For PdBiSe (P2_13), the lattice parameter a is to be brought to 6.671 Å within 0.010 Å by choosing the share of Se replaced by Te. Runs use r2SCAN in VASP 6.6.1. The choice is restricted to 0, 25, 50, 75 and 100 %.

A first run is made at 0 %. It gives 6.501 Å. Since the first run sat at the edge of the available settings and its value was too low, the remaining settings all lie on one side. Of these, 50 % is tried next and gives 6.621 Å. A straight line through the two latest points meets the target at roughly 71 %. Next is 75 %, the nearest available, giving 6.676 Å. This lies close enough to the target of 6.671 Å, and the search stops after three runs.